## A chosen maximum zone-centre phonon frequency without LO shift sought among crystals that contain selenium

Sought among 13 crystals that contain selenium: a maximum zone-centre phonon frequency without LO shift of 550.88 cm⁻¹, within 9.00 cm⁻¹. Candidates are calculated one at a time with SevenNet-l3i5+D3(BJ) in SevenNet. The candidates with their known mean atomic mass:

```json
[
  {"candidate": "MgTiSe3", "structure": "P4mm", "mean atomic mass (u)": 61.82},
  {"candidate": "Ga2SeS", "structure": "R3m", "mean atomic mass (u)": 62.62},
  {"candidate": "Sn4SeS7", "structure": "Pm", "mean atomic mass (u)": 64.85},
  {"candidate": "In8Te3Se3S2", "structure": "Pm", "mean atomic mass (u)": 100.15},
  {"candidate": "AlInSe3", "structure": "Cm", "mean atomic mass (u)": 75.74},
  {"candidate": "GaIn5Se6", "structure": "Cm", "mean atomic mass (u)": 93.14},
  {"candidate": "Al2SeS", "structure": "R3m", "mean atomic mass (u)": 41.25},
  {"candidate": "MgZnSe2", "structure": "R3m", "mean atomic mass (u)": 61.91},
  {"candidate": "WMoSe2S2", "structure": "P3m1", "mean atomic mass (u)": 83.64},
  {"candidate": "ZnHgTeSe", "structure": "R3m", "mean atomic mass (u)": 118.14},
  {"candidate": "Ga4Te2SeS", "structure": "P3m1", "mean atomic mass (u)": 80.64},
  {"candidate": "W2Mo2SeS7", "structure": "P3m1", "mean atomic mass (u)": 71.91},
  {"candidate": "Sc2AlGaSe6", "structure": "Cm", "mean atomic mass (u)": 66.04}
]
```

For crystals that contain selenium, earlier results link a higher mean atomic mass mostly to a lower maximum zone-centre phonon frequency without LO shift. The choice of candidates follows this. For Ga4Te2SeS, the first candidate, maximum zone-centre phonon frequency without LO shift is 270.54 cm⁻¹. Since the target is undershot, the next candidate is Al2SeS, whose mean atomic mass is lower at 41.25 u, and it returns 551.65 cm⁻¹. This crystal is the one looked for, and the search ends here.